**How to set the biaxial strain in the (11-20) plane so that MgZnCdO3 (P3m1) reaches a chosen in-plane stress**

To find the biaxial strain in the (11-20) plane that brings the in-plane stress of MgZnCdO3 (P3m1) to 5.5 GPa (within 0.6 GPa), I ran a series of PBEsol calculations with ABINIT. You can't pick an arbitrary value here. Runs are possible only at -2, -1, +1 and +2 %.

At +1 % the result is 2.7 GPa.
At this point the result is too low. The physics helps here: more stretching needs more tensile stress. So +2 % is the sensible next step, and it returns 5.2 GPa.
That meets the target within the tolerance, and the search ends here.